## A target maximum zone-centre phonon frequency without LO shift among crystals of two elements

Task: find, among 13 crystals of two elements, a crystal whose maximum zone-centre phonon frequency without LO shift is 163.68 cm⁻¹ (tolerance 10.00 cm⁻¹). Method: MACE-MPA-0, program: MACE, one candidate per run.

The following table lists the mean nearest-neighbour distance of each candidate, known from earlier calculations.

```
candidate,mean nearest-neighbour distance (Å)
BiSb7 (R3m),2.9444
NaBi3 (Cu3Au type),3.5093
NbC (P6_3/mmc),2.1296
WAs2 (P6_3/mmc),2.4796
VSi2 (Fddd),2.4665
Ni5Au2 (C2/m),2.5847
Cu4Pt (Immm),2.5623
SiGe7 (P-43m),2.4384
NiSn (NiAs type),2.6015
Ba3Sb (Fm-3m),3.8197
MgF2 (P4_2/mnm),2.0201
Fe7Co (P2/m),2.4813
V7Ru (I4/mmm),2.5735
```

Among crystals of two elements, a larger mean nearest-neighbour distance has mostly gone with a lower maximum zone-centre phonon frequency without LO shift in earlier results. The search uses this as a guide. MgF2 is calculated first and gives 484.40 cm⁻¹. Too high. Next is a crystal with a larger mean nearest-neighbour distance, namely BiSb7 (2.9444 Å), which gives 157.55 cm⁻¹. With 157.55 cm⁻¹, BiSb7 fulfils the condition after two runs.